Which of the films with (10-10) faces has the wanted ionisation energy

To find a crystal with an ionisation energy of 5.8 eV, within 0.1 eV, among 9 films with (10-10) faces, we calculate the ionisation energy of the candidates one by one, with PBE in GPAW 26.7.0.

The following table lists the band gap for each candidate, taken from earlier calculations.

| candidate | crystal structure | film | band gap (eV) |
|---|---|---|---|
| NaS(10-10) | P-62m | 17.7 Å | 0.32 |
| SiSn(10-10) | wurtzite | 11.1 Å, H-capped | 0.85 |
| MgZn3O4(10-10) | – | 11 Å, Mg at the surface | 1.23 |
| Ca2PbF6(10-10) | P-3m1 | 10.4 Å | 4.64 |
| CuCl(10-10) | wurtzite | 6.6 Å | 1.16 |
| AlAs(10-10) | wurtzite | 14.0 Å | 1.48 |
| MgO(10-10) | wurtzite | 8.6 Å | 2.82 |
| Cd6Te5Se(10-10) | P31m | 6.9 Å | 1.67 |
| AlIn5N6(10-10) | P31m | 10.5 Å | 0.58 |

For films with (10-10) faces, earlier results suggest that where the band gap is larger, the ionisation energy is mostly higher as well. That points us toward the next candidate.

We start with MgZn3O4(10-10), which gives 5.1 eV. The value falls short, so we go to MgO(10-10), whose band gap of 2.82 eV is larger. We obtain 5.4 eV. The result falls short of the target. Next comes Ca2PbF6(10-10), with a larger band gap of 4.64 eV, and it gives 6.8 eV. The search closes here without finding the crystal. From what we have computed, and from the rule that steered us, its band gap ought to lie between 2.82 eV and 4.64 eV. There is, however, no remaining candidate in that range. Of everything tried, MgO(10-10) came closest, with 5.4 eV.